Target: a band gap of 0.80 eV for W2MoSe3S3 (Cm), within 0.01 eV. Variable: biaxial strain in the (001) plane. Method: PBE+D3(BJ) in VASP 6.6.1. Runs are possible only at the following settings: -1.5, -0.75, 0, +0.75 and +1.5 %.

At 0 %, the first calculation yields 0.83 eV. Too high. A second run at +0.75 % is needed to see which way the value moves. It gives 0.80 eV. With this result inside the tolerance of the target, the search is complete.